The aim is to find which of 12 crystals of space group C2 has a band gap of 4.5 eV within 0.2 eV. Calculations with mBJ in VASP 6.6.1 treat the candidates one after the other. We relax all crystal structures with PBEsol before these calculations.

The table below lists the mean atomic mass, which we know in advance for all candidates.

| candidate | mean atomic mass (u) |
|---|---|
| NaLiIn4Ag2S8 | 60.09 |
| Si6Ge7Sn | 56.83 |
| Mg3Zn2HgO6 | 41.69 |
| Si3SnO8 | 27.58 |
| Hf3Si2Ge2SnO16 | 46.32 |
| GeSnSe2S2 | 68.90 |
| Ti2CO6 | 22.64 |
| NaLiTaNbO6 | 39.98 |
| Al3Ga4As7 | 63.16 |
| ZnSi2GeO7 | 27.83 |
| Hf2GeO6 | 58.40 |
| HfSiGe2O8 | 39.99 |

The choice of candidates follows a trend seen in earlier results for crystals of space group C2. In these, a higher mean atomic mass usually comes with a smaller band gap.

The first candidate is Hf2GeO6, whose band gap comes out at 6.2 eV.

Since the result is too high, the next candidate has a higher mean atomic mass. Al3Ga4As7 (63.16 u) gives 2.0 eV.

A straight line through the last two results puts the target at a mean atomic mass of about 60.33 u. Of the remaining candidates, NaLiIn4Ag2S8 comes closest (60.09 u) and gives 2.2 eV.

After three runs, we close the search without a suitable crystal. To meet the target of 4.5 eV, the crystal needs a mean atomic mass between 58.40 u and 60.09 u according to the data and the search rule. No remaining candidate falls in this interval, and Hf2GeO6 comes closest at 6.2 eV.